This search looks for the biaxial strain in the (001) plane that brings the strain normal to the plane of CdTe (zinc blende) to -1.093 % within 0.200 %. All runs use PET-OMAD-S in UPET 0.3.1. At present, the calculations can be carried out at -1.5, -0.75, +0.75 and +1.5 % only.

The first run, at +1.5 %, gives -2.085 %.
The value so far is too low. Because a crystal that is stretched in a plane usually gets thinner across it, the next run uses -0.75 %, which gives 0.998 %.
Next, +0.75 % is chosen as the setting nearest to +0.78 %, where a straight line through the last two runs meets the target. It gives -1.053 %.
With this result inside the tolerance, no further runs are needed.